## Search over biaxial strain in the (001) plane for a chosen mean nearest-neighbour distance of ZrVSiGe (Pmm2)

Using PBE in VASP 6.6.1, I search for the biaxial strain in the (001) plane that gives ZrVSiGe (Pmm2) a mean nearest-neighbour distance of 2.6104 Å, with a tolerance of 0.0040 Å. The available settings are -2.4, -1.2, 0, +1.2 and +2.4 %. I cannot run the calculation at any other value.

I start at 0 %, which gives 2.6573 Å. So far the result has been too high. Stretching a crystal usually moves its atoms apart, which is why I chose -2.4 % for the next run. The result was 2.6117 Å. With that, the target is met and no further runs are needed.